We want to know at which biaxial strain in the (0001) plane the in-plane stress of TaFeS4 (P-6m2) comes to 3.1 GPa, allowing a deviation of 0.7 GPa. Calculations with PBE+D3(BJ) in VASP 6.6.1 give the answer. The set of allowed settings is limited to -3, -1.5, +1.5 and +3 %.

As a starting point, we take +3 %. The result is 5.7 GPa.

To correct a value that is too high, we use the fact that more stretching needs more tensile stress. This leads to +1.5 %, and the run gives 3.1 GPa.

This is within the tolerance, so the search ends after two runs.